The aim is to find the pressure that gives YGa2InN4 (Pmmm) a lattice parameter a of 3.16 Å, to within 0.01 Å. We run calculations with PET-MAD-S 1.6 in UPET to find it. The runs are limited to 0, 5, 10 and 15 GPa.

We begin with a run at 5 GPa. It gives 3.18 Å.

The value so far is too high. We know that pressure usually shortens the lattice parameters. So the next run used 10 GPa. It gave 3.16 Å.

So the target of 3.16 Å is met within the tolerance. It took two runs.